Among 9 crystals of four elements, we looked for one with a formation energy of −3.057 eV/atom, within 0.040 eV/atom. The formation energy was calculated with r2SCAN in VASP 6.6.1, candidate by candidate.

Each candidate had a mean nearest-neighbour distance from previous calculations. These values are listed below.

| candidate | structure | mean nearest-neighbour distance (Å) |
|---|---|---|
| Mg3Zn3Cd2S8 | Cmm2 | 2.402 |
| YInSi2O7 | C2 | 1.730 |
| HfTa6NbC4 | Cm | 2.197 |
| Cd3HgSe2S2 | Cm | 2.587 |
| V2Co3PtSi2 | Pm | 2.340 |
| CaZrPd4P4 | C2/m | 2.433 |
| TaNb2VN4 | P3m1 | 2.179 |
| SrCaCd4Sb4 | C2/m | 2.966 |
| MgZn3Sb2S | P4/mmm | 2.665 |

Earlier results for crystals of four elements showed a pattern. Those with a larger mean nearest-neighbour distance mostly had a higher formation energy. This guided the choice. First came HfTa6NbC4. Its formation energy was −0.719 eV/atom. This was too high. We picked YInSi2O7, with a smaller mean nearest-neighbour distance of 1.730 Å. The result was −3.044 eV/atom. That was within the tolerance, so this crystal was the one sought. No more crystals were tried.